For HfWO4 (Pmn2_1), the biaxial strain in the (001) plane is sought at which the density equals 9.76 g/cm³ within a tolerance of 0.01 g/cm³. The calculations use PBE in the unnamed code. At settings other than -1.2, 0, +1.2 and +2.4 %, no runs could be done.

Starting at 0 %, one obtains 9.68 g/cm³.

The current result is too low, and stretching a crystal usually lowers its density. This fixes the side on which the next setting is chosen. At -1.2 % the calculation gives 9.76 g/cm³. This lies within the tolerance, and the search ends after two runs.